The search covers 9 crystals that contain silicon, looking for a minimum direct gap of 2.05 eV within 0.20 eV. I calculated the minimum direct gap for one candidate at a time, with r2SCAN in VASP.

Earlier calculations give the mean nearest-neighbour distance for every candidate, listed here:

```
candidate          mean nearest-neighbour distance (Å)
HfTiSi2O8 (P3)                                    1.66
Mg2SiSnN4 (C2)                                    1.89
LuScSi2O7 (C2)                                    1.72
Ag2HgSiTe3Se (Cm)                                 2.53
CdSiO3 (R32)                                      1.89
YTaSiGeO8 (I-4m2)                                 1.77
SiSn3C4 (P-43m)                                   2.02
SiO2 (Ama2)                                       1.61
ZnSiP2 (P-4m2)                                    2.29
```

Earlier results for crystals that contain silicon show that those with a larger mean nearest-neighbour distance mostly have a smaller minimum direct gap. That gives a sensible way to choose which candidate to try.

I started with CdSiO3, which gives 2.85 eV. The value is too high. Going to a larger mean nearest-neighbour distance leads to ZnSiP2 at 2.29 Å, which gives 1.01 eV. From a linear estimate based on the last two results, a mean nearest-neighbour distance of about 2.06 Å is needed. Among the remaining crystals SiSn3C4, at 2.02 Å, is nearest to that. It gives 2.01 eV. This is close enough to the target of 2.05 eV, so the search ends here, after three runs.